## Tuning the mean nearest-neighbour distance of Ta2Nb2V3N7 (C2/m) by biaxial strain in the (001) plane

We look for the biaxial strain in the (001) plane at which the mean nearest-neighbour distance of Ta2Nb2V3N7 (C2/m) reaches 2.0727 Å, within 0.0020 Å, using PBEsol in VASP. Any run has to use one of -1.2, 0, +1.2 and +2.4 %.

We start at 0 % and obtain 2.0485 Å. The value so far is too low. Since stretching a crystal usually moves its atoms apart, the next run uses +2.4 %, which gives 2.0722 Å. Since this falls within the tolerance, no further run is needed.